The aim is a minimum direct gap of 1.425 eV for CsRbSc2Se4 (C2/m), within 0.005 eV. The strain along [001] under uniaxial stress required is searched for with PBE in GPAW. No settings other than -1.5, -1, -0.5 and 0 % were considered in the runs.

The search is started at 0 %, which gives 1.488 eV.

A value that is too high was obtained in the first run, which used the extreme setting. Only one side is therefore left, and −0.5 % is run next, giving 1.458 eV.

A linear estimate from the last two runs places the target at about −1.05 %, so the nearest available setting, −1 %, is used. It gives 1.428 eV.

The target is thus met within the tolerance after three runs.